Screening crystals of four elements for a target volume per atom

Target: a volume per atom of 31.97 Å³, within 0.80 Å³. Candidates: 15 crystals of four elements. Method: r2SCAN in VASP, one candidate at a time.

The mean atomic mass is already known for each candidate:

| candidate | structure | mean atomic mass (u) |
|---|---|---|
| Sc2AlInO6 | R3 | 32.77 |
| Na4SrSeC | P-6m2 | 38.65 |
| MnFe2NiPt2 | P4/mmm | 102.58 |
| HfWSi2Ge2 | C2 | 93.96 |
| Mn2FeNiO6 | R3 | 32.04 |
| Zr3HfSi4Se4 | I4mm | 73.37 |
| KYSn2O6 | Fm-3m | 46.14 |
| ZrHf2SnO8 | P1 | 57.91 |
| MgHg2Te2S | P3m1 | 118.79 |
| SrPtS2O | Cmcm | 72.56 |
| BaHgGeSe4 | Ama2 | 103.78 |
| AlGaPN | Pmn2_1 | 35.42 |
| ZnCd2Co6Si3 | Cmmm | 60.67 |
| Ta6AlGeC4 | P-6m2 | 102.78 |
| Sc4Zr2VTe2 | Amm2 | 74.27 |

The choice follows a trend seen in earlier results for crystals of four elements. When the mean atomic mass is higher, the volume per atom is mostly larger too.

1. The first candidate is Sc4Zr2VTe2. Its volume per atom comes out as 22.50 Å³.
2. This falls short. The next candidate, MgHg2Te2S, has a higher mean atomic mass of 118.79 u. Its result is 31.46 Å³.

This crystal is the match. The search took two runs.